## Screening crystals of two elements for a target Debye temperature

Among 11 crystals of two elements, one was sought whose Debye temperature came to 404.62 K, to within 20.00 K. The candidates were calculated one by one with CHGNet 0.3.0, using the chgnet package. For every candidate, the mean atomic mass had been known beforehand. The values are given below.

\begin{tabular}{lr}
\hline
candidate & mean atomic mass (u) \\
\hline
GaSb (zinc blende) & 96 \\
DyAl2 (cubic Laves) & 72 \\
AlRu (CsCl type) & 64 \\
SiO2 (P4\_2/mnm) & 20 \\
CrN (rock salt) & 33 \\
SiO2 (P6\_222) & 20 \\
AlAs (wurtzite) & 51 \\
Ni3Sb (Cu3Au type) & 74 \\
SnSe (rock salt) & 99 \\
NiF2 (rutile) & 32 \\
Au3Pd (Cu3Au type) & 174 \\
\hline
\end{tabular}

In choosing among the candidates, use was made of earlier results for crystals of two elements: those with a higher mean atomic mass had mostly shown a lower Debye temperature.

The search began with GaSb, which gave 109.18 K.

Since the result was too low, the search moved to AlAs, a crystal with a lower mean atomic mass of 51 u. Its value was 215.11 K.

As the value was below the target, SiO2 (P4_2/mnm) was calculated next, having a lower mean atomic mass, 20 u. It gave 989.96 K.

By a linear estimate through the last two results, the target lay at a mean atomic mass of about 43 u. Of those not yet calculated, CrN, at 33 u, came closest. It gave 437.59 K.

The search ended without a match. Taken together with the rule that had guided it, the results indicated that the desired crystal would have its mean atomic mass between 33 u and 51 u, yet none of the candidates still untried fell within that range. The nearest value obtained was that of CrN, at 437.59 K.